Using PET-OMat-S in UPET, we calculated the shear modulus of one candidate at a time, looking among 8 crystals with the cubic Laves structure that contain aluminium for a value of 44.4 GPa within 2.0 GPa. Earlier calculations had given the mean nearest-neighbour distance for every candidate. These values are collected in the following table.

```
candidate  mean nearest-neighbour distance (Å)
BaAl2                                     3.19
ZrAl2                                     2.81
LuAl2                                     2.90
HfAl2                                     2.79
LaAl2                                     3.05
CaAl2                                     3.00
YAl2                                      2.95
ScAl2                                     2.84
```

Earlier data on crystals with the cubic Laves structure that contain aluminium showed a larger mean nearest-neighbour distance mostly paired with a lower shear modulus. The next candidate was chosen with this in mind.

1. For the first candidate, LuAl2, the calculation gave 63.2 GPa.
2. Being too high, the result led to the choice of LaAl2, a crystal with a larger mean nearest-neighbour distance of 3.05 Å, which yielded 47.4 GPa.
3. The last value exceeded the target, so BaAl2, with its larger mean nearest-neighbour distance of 3.19 Å, was calculated next, giving 37.9 GPa.

The search was closed after three runs. Based on what had been computed and on the rule that steered the choice of candidates, a mean nearest-neighbour distance between 3.05 Å and 3.19 Å was expected for the wanted crystal. No untried candidate fell between those bounds. The result nearest to the goal was 47.4 GPa, obtained for LaAl2.